For GaSn (I-4m2), the share of Ga replaced by In was sought at which the lattice parameter c equals 3.10 Å to within 0.01 Å, using the unnamed code with r2SCAN. Runs can be carried out at 0, 33.3, 66.7 and 100 % and at no other settings.

Starting at 66.7 % gave 3.18 Å. Being above the target, this value calls for a second run to show which way to go. At 100 %, 3.20 Å was obtained.

The last step went the wrong way, so the next run was placed on the other side, at 33.3 %. It gave 3.14 Å. The step was too small. A run further along, at 0 %, resulted in 3.10 Å. The required value of 3.10 Å is reproduced within the tolerance. No further settings were tried.

All runs described above are listed in the following table in the order in which they were carried out.

```
share replaced (%),c (Å)
66.7,3.18
100,3.20
33.3,3.14
0,3.10
```